Of 9 crystals of three elements, one is sought whose c-axis thermal expansion coefficient at 300 K comes to -5 ×10⁻⁶/K, within 1 ×10⁻⁶/K. Each candidate is calculated in turn with PET-OMAD-S in UPET 0.3.1.

The following table lists the Debye temperature for every candidate, taken from earlier calculations.

```
candidate	structure	elastic Debye temperature (K)
BaLiAs	P-6m2	234.45
RbScSe2	R-3m	261.00
BaICl	P4/nmm	160.02
BeSO4	I-4	547.53
Ga3P2N	P3m1	418.44
ZrHfO4	I4_1/a	452.61
Ni3Pb2Se2	R-3m	200.87
BaPdAs	P-6m2	187.83
NaInS2	R-3m	323.72
```

Earlier results for crystals of three elements show that those with a higher Debye temperature mostly have a smaller c-axis thermal expansion coefficient at 300 K. This guides the choice among the candidates.

The search starts with BaICl, which gives 20 ×10⁻⁶/K.

To lower the result, a crystal with a higher Debye temperature is taken: Ga3P2N (418.44 K). Its result is 3 ×10⁻⁶/K.

A straight line through the two latest results gives about 540.05 K for the Debye temperature. The nearest candidate left, BeSO4 at 547.53 K, gives -5 ×10⁻⁶/K.

The result lies within the tolerance, so this crystal is the one sought. The search took three runs.